## How the film height of PtSeS (single layer) depends on biaxial strain in its plane: status of the search

The question for PtSeS (single layer) is at which biaxial strain in its plane its film height reaches 2.539 Å, within 0.007 Å. I am answering it with SevenNet-0 calculations in SevenNet. For this question I am limited to the settings -0.8, 0, +0.8 and +1.6 %, and I cannot place runs between them.

My first calculation was at 0 %. The result is 2.581 Å. The result lies above the target. To find out which way to go, I added a run at +0.8 %, with a result of 2.537 Å.

This meets the target within the tolerance, so I concluded the search after two runs. To reach exactly 2.539 Å, the interpolated setting would be about +0.764 %.